**Tuning the minimum direct gap of MgZnSe2 (P3m1) through the strain along [0001] under uniaxial stress**

To find the strain along [0001] under uniaxial stress at which MgZnSe2 (P3m1) attains a minimum direct gap of 1.66 eV, within 0.01 eV, we performed a series of vdW-DF-C09 calculations with SIESTA. All calculations were performed on structures that had previously been relaxed with r2SCAN. Since runs are possible only at 0, +1.5, +3 and +4.5 %, the answer is restricted to these values.

Starting at 0 %, we obtain 1.79 eV. With the first run at the edge of the range giving too high a value, the search could continue in one direction only, and the run at +1.5 % then gave 1.73 eV. Drawing a straight line through the last two points suggests that the target is reached at roughly +3.2 %. At the nearest available setting, +3 %, the calculation yields 1.66 eV. This value lies within the tolerance, so the search was complete after three runs.